# Matching a wanted band gap within crystals that contain silicon

PBE calculations in ABINIT 10.8.3, one candidate at a time, seek a band gap of 5.750 eV (within 0.200 eV) among 12 crystals that contain silicon. Before these calculations, each structure was relaxed with PBEsol.

The mean atomic mass of each candidate is already known:

| candidate | structure | mean atomic mass (u) |
|---|---|---|
| V3Si | Pm-3n | 45 |
| Si3TeO8 | C2 | 28 |
| HfSiO4 | Cmmm | 45 |
| SiGe5N8 | R-3m | 36 |
| SiGeSn2 | P3m1 | 85 |
| SiO2 | Pna2_1 | 20 |
| SiO2 | P6_222 | 20 |
| FeSi | zinc blende | 42 |
| HfSi4C5 | P3m1 | 35 |
| HfSi3O8 | C2/m | 33 |
| TaSiC2 | P6_3mc | 58 |
| CoNi3Si2Ge2 | P4mm | 55 |

Earlier results for crystals that contain silicon show that a higher mean atomic mass mostly goes with a smaller band gap. This guides the choice among the candidates.

First candidate: FeSi, giving 0.000 eV.

Too low, hence a lower mean atomic mass. SiO2 (Pna2_1), at 20 u, gives 5.732 eV.

With the result inside the tolerance of the target, this crystal is the one sought. The search took two runs.